### Which of the crystals of two elements has the wanted Debye temperature?

The task is to find which of 10 crystals of two elements has a Debye temperature of 173.66 K, within 10.00 K. For this, the Debye temperature of one candidate after another is calculated with SevenNet-0, using SevenNet.

From earlier calculations, the mean nearest-neighbour distance is already available for every candidate. These values are shown below.

| candidate | mean nearest-neighbour distance (Å) |
|---|---|
| FeSb3 (Im-3) | 2.539 |
| FeCo3 (C2/m) | 2.481 |
| FeMo7 (Im-3m) | 2.718 |
| Co3Au (Cu3Au type) | 2.624 |
| CdSe (zinc blende) | 2.690 |
| Co3Cu5 (P2/m) | 2.481 |
| ScP (rock salt) | 2.661 |
| AlN (zinc blende) | 1.905 |
| Zr3Au4 (R-3) | 2.806 |
| Mn5Al2 (R-3m) | 2.424 |

The choice of candidates can be guided by earlier results for crystals of two elements. In those, the Debye temperature was mostly lower when the mean nearest-neighbour distance was larger.

First, Co3Au is calculated, and a value of 321.02 K is found. This result is too high, so a crystal with a larger mean nearest-neighbour distance is chosen next: Zr3Au4, whose mean nearest-neighbour distance is 2.806 Å. It gives 147.72 K. From the last two results, a straight line suggests a mean nearest-neighbour distance of about 2.779 Å. The candidate closest to this is FeMo7, with 2.718 Å, and a value of 179.39 K is found. This result lies within the tolerance, and the search among the crystals is stopped here after three runs.